# Finding the strain along [001] under uniaxial stress that gives ZrMo2O8 (C2/m) the wanted uniaxial stress

The aim is to find the strain along [001] under uniaxial stress at which ZrMo2O8 (C2/m) reaches a uniaxial stress of -0.09 GPa, to within 0.01 GPa. We use rev-vdW-DF2 calculations, run in VASP. The settings we can compute are limited to -1.6, -0.8, +0.8 and +1.6 %.

At +1.6 %, the first run gives 0.09 GPa. With the value too high at this point, the physics helps: more stretching needs more tensile stress. Following that, the next setting is -0.8 %, which gave -0.09 GPa. That is within the tolerance, so the search stops here.